Which biaxial strain in its plane brings the ionisation energy of ZrSe3 (single layer) to 5.718 eV, within 0.005 eV? Calculations with r2SCAN, carried out in VASP, settle this. Only the settings 0, +1.2, +2.4 and +4.8 % can be computed.

Starting at +1.2 %, we obtain 5.693 eV.

This is too low. One run does not show which way to go, so a second run follows at +2.4 %. It gives 5.717 eV.

With this result the target is met within the tolerance. In total the search took two runs.